# Selecting a crystal from crystals that contain hafnium by its Debye temperature

Which of 17 crystals that contain hafnium has a Debye temperature of 652.6 K, to within 10.0 K? To answer this, the Debye temperature is calculated candidate by candidate with PET-OMAD-S, using UPET. The table below gives the known mean atomic mass of all candidates.

```json
[
  {"candidate": "Hf3CN2", "structure": "P2/m", "mean atomic mass (u)": 96},
  {"candidate": "Zr2Hf3N5", "structure": "C2/m", "mean atomic mass (u)": 79},
  {"candidate": "HfMo2N3", "structure": "P-3m1", "mean atomic mass (u)": 69},
  {"candidate": "HfTiN2", "structure": "P4/nmm", "mean atomic mass (u)": 64},
  {"candidate": "HfGaNi2", "structure": "Heusler", "mean atomic mass (u)": 91},
  {"candidate": "HfNi2Si2", "structure": "I4/mmm", "mean atomic mass (u)": 70},
  {"candidate": "HfTa2V2C5", "structure": "Immm", "mean atomic mass (u)": 70},
  {"candidate": "Hf3Nb2CN4", "structure": "R-3m", "mean atomic mass (u)": 79},
  {"candidate": "HfMo5N6", "structure": "C2/m", "mean atomic mass (u)": 62},
  {"candidate": "Hf3Si3N8", "structure": "P31c", "mean atomic mass (u)": 52},
  {"candidate": "ZrHfIn2", "structure": "Pmc2_1", "mean atomic mass (u)": 125},
  {"candidate": "ZrHfSi2SeS", "structure": "Imm2", "mean atomic mass (u)": 73},
  {"candidate": "Hf2Be2AlSb", "structure": "P-6m2", "mean atomic mass (u)": 87},
  {"candidate": "HfSiO4", "structure": "I4_1/amd", "mean atomic mass (u)": 45},
  {"candidate": "Hf2Ti2C3N", "structure": "R3m", "mean atomic mass (u)": 63},
  {"candidate": "HfTaNb4N6", "structure": "Amm2", "mean atomic mass (u)": 68},
  {"candidate": "HfWC", "structure": "P3m1", "mean atomic mass (u)": 125}
]
```

Since earlier results for crystals that contain hafnium show a lower Debye temperature mostly accompanying a higher mean atomic mass, this relation serves as a guide in the search.

We begin with Hf3Nb2CN4, and the calculation gives 531.1 K.

The result is below the target, so we continue with HfMo5N6, a candidate with a lower mean atomic mass (62 u), and obtain 657.2 K.

This lies within the tolerance around the target of 652.6 K, so this crystal is the one sought, found after two runs.